The aim is to find the share of N replaced by As at which BN (zinc blende) has a volume per atom of 7.55 Å³, to within 0.40 Å³. The runs use PET-OMAD-S in UPET. We can only run the calculations at 0, 25, 50, 75 and 100 %.

The search opens with a run at 50 %, which gives 9.50 Å³. Too high so far. To learn which way to move, we add a run at 25 %, which gives 7.70 Å³. The value lies within the tolerance of the target, so no further runs are needed.